### Search over the biaxial strain in the (0001) plane for a specified band gap in Al2SbAs (R3m)

Target: a band gap of 0.498 eV for Al2SbAs (R3m), within 0.005 eV. The setting varied is biaxial strain in the (0001) plane, and each run is carried out with PBE in SIESTA. Calculations can be carried out only at -2.4, -1.6, -0.8 and 0 %, so any answer is restricted to these settings.

At -2.4 %, the initial run yields 0.522 eV. The first run used a setting at the end of the available range, and its result was too high. Only settings on one side therefore remain, and the next to try is -1.6 %, which gives 0.498 eV. As this falls within the tolerance, the search is complete after two runs.